**Selection from crystals that contain cobalt by density**

Calculations with EAM in LAMMPS were used to find, among 13 crystals that contain cobalt, one whose density is 15.062 g/cm³, within 0.300 g/cm³. One candidate was calculated at a time. For each candidate, the mean atomic mass, which was known beforehand, is given in the following table.

| candidate | structure | mean atomic mass (u) |
|---|---|---|
| Co3Pt2 | C2/m | 113 |
| FeCoNi | Pmc2_1 | 58 |
| CoNiPt4 | P4/mmm | 150 |
| Co5Pd | R32 | 67 |
| Co3Cu | I4/mmm | 60 |
| Fe5Co4Ni | Cmmm | 57 |
| FeCoNi2 | Cmmm | 58 |
| CoNi2Cu | R-3m | 60 |
| Fe4Co3Pd | P4/mmm | 63 |
| Fe7Co | C2/m | 56 |
| Co6NiPt | Pmm2 | 76 |
| CoCu | Pmmn | 61 |
| FeCoNi2 | I-4m2 | 58 |

For crystals that contain cobalt, a higher mean atomic mass has been found in earlier results to go mostly with a higher density. The choice was guided by this.

1. For FeCoNi2 (Cmmm), the first candidate, the density came out as 8.685 g/cm³.
2. To bring the result up, Co3Pt2 was taken next, as its mean atomic mass of 113 u is higher. It gave 15.106 g/cm³.

This agrees with the target of 15.062 g/cm³ within the tolerance, and the search was concluded with this crystal. In total, two runs were made.